Problem: at which strain along [001] under uniaxial stress does the density of TiNb5W2C4 (Pm) reach 9.77 g/cm³, within 0.01 g/cm³? We answer this with AM05 calculations in SIESTA. Calculations are available only at the following settings: -0.8, 0, +0.8 and +1.6 %.

We begin at 0 % and obtain 9.75 g/cm³.

Physics tells us that stretching a crystal usually lowers its density. With the current value too low, the search moves to -0.8 %, which gives 9.78 g/cm³. This is within the tolerance, so the search ends.